**Finding a crystal of the required effective electron mass among crystals of space group Amm2**

Aim: find among 10 crystals of space group Amm2 one whose effective electron mass is 0.335 mₑ, within 0.020 mₑ. Candidates are run one by one with PBE in SIESTA 5.4.2. These runs used structures relaxed previously with PBEsol.

Earlier calculations give the following values of band gap for the candidates.

| candidate | band gap (eV) |
|---|---|
| BaSn2PbO6 | 0.846 |
| Zr3GeO8 | 2.587 |
| ZrHf2SnPb4O12 | 2.283 |
| Ba2TiPbO6 | 0.589 |
| ZrSnPb2O6 | 2.311 |
| Ca2ZrSnO6 | 3.257 |
| Zr3SiO8 | 3.428 |
| NaLiB2Cl8 | 5.633 |
| ZrHfGe2O8 | 1.000 |
| ZnBe3O4 | 3.740 |

As a guide: in earlier results for crystals of space group Amm2, a larger band gap usually came with a larger effective electron mass.

We begin with ZrHfGe2O8. Its effective electron mass is calculated as 0.257 mₑ. The value falls short, so we pick ZrHf2SnPb4O12, with a larger band gap of 2.283 eV. Result: 0.321 mₑ. That matches the target of 0.335 mₑ. Search closed after two runs.